Target: an elastic constant C12 of 41.54 GPa, within 4.00 GPa, among 10 crystals that contain copper. Candidates are computed one by one using PET-OMAD-S in UPET 0.3.1. The formation energy of each candidate is known from earlier calculations and listed below.

<table>
<tr><th>candidate</th><th>formation energy (eV/atom)</th></tr>
<tr><td>LiCu2AgTe2 (P-3m1)</td><td>-0.1601</td></tr>
<tr><td>Na2CuPS4 (I-4)</td><td>-0.6983</td></tr>
<tr><td>SrMgCuSb2 (P3m1)</td><td>-0.4626</td></tr>
<tr><td>AlCuSe2 (I-42d)</td><td>-0.5971</td></tr>
<tr><td>InCuAg2 (P-6m2)</td><td>0.1330</td></tr>
<tr><td>Cu3AgRu4 (R-3m)</td><td>0.3930</td></tr>
<tr><td>Cu2BiSb (P-6m2)</td><td>0.0400</td></tr>
<tr><td>Al2CuIr (P4/mmm)</td><td>-0.5695</td></tr>
<tr><td>KCuP (P6_3/mmc)</td><td>-0.2297</td></tr>
<tr><td>KLiCu2Te2 (P-3m1)</td><td>-0.5383</td></tr>
</table>

Earlier results show that, for crystals that contain copper, the elastic constant C12 is mostly higher when the formation energy is higher. This guides which candidate comes next.

The search begins with Cu2BiSb, at 65.69 GPa. Above the target, hence LiCu2AgTe2 next, whose formation energy of -0.1601 eV/atom is lower. Result: 42.00 GPa. LiCu2AgTe2 meets the target with 42.00 GPa, after two runs.